Defect formation energy across point defects in crystals that contain nitrogen: a screening study

Among 12 point defects in crystals that contain nitrogen, the search is for one with a defect formation energy of 4.072 eV within 0.300 eV, using r2SCAN calculations in the unnamed plane-wave code, one candidate at a time.

From earlier calculations, the outward shifts of the neighbours of the candidates are as follows.

```
candidate    crystal structure                                              defect  mean outward shift of neighbours (Å)
W3Mo2N5                     Cm           W vacancy (site 3 of 3), cell of 29 atoms                                  0.07
Ta3CN2                     R32                         N vacancy, cell of 23 atoms                                  0.02
Mn6ZnGeN2               P4/mmm                 Zn-on-Ge antisite, cell of 40 atoms                                 −0.01
Al4GaIn7N12               P3m1          Al vacancy (site 1 of 2), cell of 23 atoms                                  0.35
Al2GaInN4                P-42m                        In vacancy, cell of 31 atoms                                  0.04
Sc2InN3                  P-3m1   In-on-Sc antisite (site 3 of 3), cell of 48 atoms                                  0.04
AlGaIn5N7                  R3m           N vacancy (site 4 of 7), cell of 41 atoms                                 −0.05
Zr2CN                   P4/mmm  Zr vacancy (next to 2 C and 4 N), cell of 31 atoms                                  0.12
AlGa2In3N6                  Cm          Ga vacancy (site 2 of 2), cell of 35 atoms                                  0.27
Ta2CN                     P3m1                         C vacancy, cell of 35 atoms                                 −0.22
Si2Ge3SnN8                  Pm           N vacancy (site 3 of 8), cell of 41 atoms                                 −0.03
Li2PNO2                 Cmc2_1                         N vacancy, cell of 47 atoms                                 −0.02
```

Earlier results for point defects in crystals that contain nitrogen show that those with a larger outward shift of the neighbours mostly have a higher defect formation energy, and this guides the choice.

1. First in line is the N vacancy in AlGaIn5N7, whose defect formation energy is 1.956 eV.
2. This is too low, so a crystal with a larger outward shift of the neighbours is next: the In vacancy in Al2GaInN4, with 0.04 Å. It gives 5.769 eV.
3. Drawing a straight line through the two latest results gives an outward shift of the neighbours of about 0.00 Å. Among the remaining crystals, the Zn-on-Ge antisite in Mn6ZnGeN2 (−0.01 Å) is nearest, with a result of −0.524 eV.
4. From a linear estimate through the last two results, the target lies near an outward shift of the neighbours of 0.03 Å. The closest remaining candidate is the N vacancy in Ta3CN2, at 0.02 Å, which gives 4.051 eV.

That value lies close enough to 4.072 eV, and this crystal ends the search after four runs.